This memo describes a search for the biaxial strain in the (001) plane at which ZrNbN2 (P4/mmm) has a mean nearest-neighbour distance of 2.27 Å, within 0.01 Å. Each run is a calculation with revPBE in VASP. Only the settings -4.5, -3, -1.5 and 0 % can be used for the calculations.

A first run at −3 % gives 2.19 Å.
So far the result is too low. It is known that stretching a crystal usually moves its atoms apart, and this points to −1.5 % as the next setting. That run gives 2.23 Å.
From the last two runs, a linear estimate places the target near 0.0 %. The run at 0 %, the nearest available setting, gives 2.26 Å.
At 0 %, the result is 2.26 Å, which meets the target. The search took three runs.